The aim here is to find the biaxial strain in the (001) plane at which La2Ti2O7 (Cmc2_1) attains a mean nearest-neighbour distance of 2.000 Å, to within 0.002 Å. The mean nearest-neighbour distance is computed with PBEsol in the unnamed code. Calculations are available only at the following settings: 0, +1, +2 and +3 %.

A first calculation at 0 % gives a value of 1.970 Å. The current value is too low, and the physics offers a clear guide here: stretching a crystal usually moves its atoms apart. Following this, the search turns to +2 %, where the value is 1.990 Å. The last two runs, joined by a straight line, point to roughly +3.0 %. At +3 %, the closest setting available, the value is 2.000 Å. This meets the target of 2.000 Å within the tolerance, which concludes the search after three runs.